This page records a search among 9 crystals of two elements for a minimum direct gap of 2.383 eV, with a tolerance of 0.040 eV. Each candidate is calculated in turn with B3LYP in PySCF. Structures were not relaxed in these runs but taken from a prior relaxation with rev-vdW-DF2. The table below gives the mean atomic mass of each candidate, which is already known.

| candidate | structure | mean atomic mass (u) |
|---|---|---|
| PbS | rock salt | 119.6 |
| GeS | Pnma | 52.3 |
| PbSe | rock salt | 143.1 |
| MoS2 | P6_3/mmc | 53.4 |
| PbTe | rock salt | 167.4 |
| MoTe2 | P6_3/mmc | 117.0 |
| MoSe2 | P6_3/mmc | 84.6 |
| WSe2 | P6_3/mmc | 113.9 |
| WTe2 | P6_3/mmc | 146.3 |

The choice is guided by earlier results for crystals of two elements, in which candidates with a higher mean atomic mass mostly have a smaller minimum direct gap.

For MoS2, the first candidate, the calculated minimum direct gap is 2.704 eV.

The result is too high. Choosing a higher mean atomic mass, we take MoSe2, whose mean atomic mass is 84.6 u, and get 2.401 eV.

This is the crystal we were looking for, so the search ends here.